**Biaxial strain in the (0001) plane as a control on the strain normal to the plane of MgCdGeSnO6 (R3)**

Calculations with PBEsol in GPAW 26.7.0 are used to determine the biaxial strain in the (0001) plane at which MgCdGeSnO6 (R3) has a strain normal to the plane of −2.601 %, to within 0.300 %. No settings other than -3, -1.5, +1.5 and +3 % were considered in the runs.

The first run, at −3 %, gives 2.702 %.

The current value is too high, and the physics offers a clear guide here: a crystal that is stretched in a plane usually gets thinner across it. Following this, the search turns to +1.5 %, where the value is −1.265 %.

From a linear estimate based on the last two runs, the target should lie near +3.0 %. A run at the nearest available setting, +3 %, gives −2.463 %.

The value falls within the tolerance, and the search stops here, having used three runs.